A target bulk modulus among crystals of space group P2

The question is which of 11 crystals of space group P2 has a bulk modulus of 205.6 GPa, within 8.0 GPa. The bulk modulus is calculated one candidate at a time with PBE in VASP.

For each candidate, the mean nearest-neighbour distance is already available from earlier calculations. These values are collected in the following table.

| candidate | mean nearest-neighbour distance (Å) |
|---|---|
| SiGe2SnO8 | 1.8526 |
| Al2Ga2SbAs2P | 2.4717 |
| MgZnW2O8 | 1.8927 |
| LuYTa2O8 | 1.9858 |
| HfSiGe2O8 | 1.8409 |
| Sc2TaNbO8 | 1.9612 |
| ZrHfTiGeO8 | 1.9456 |
| SnSiO4 | 1.7283 |
| HfSiGeSnO8 | 1.8893 |
| ZrHfTi2S8 | 2.3933 |
| Te5Se | 2.7704 |

The choice of candidates follows a trend seen in earlier results for crystals of space group P2. In these, a larger mean nearest-neighbour distance usually comes with a lower bulk modulus.

1. Candidate one is SiGe2SnO8. Its calculated bulk modulus is 214.6 GPa.
2. Too high, so we move to a larger mean nearest-neighbour distance. The candidate is HfSiGeSnO8, at 1.8893 Å. The calculation yields 209.6 GPa.

This crystal fulfils the target of 205.6 GPa. The search is complete.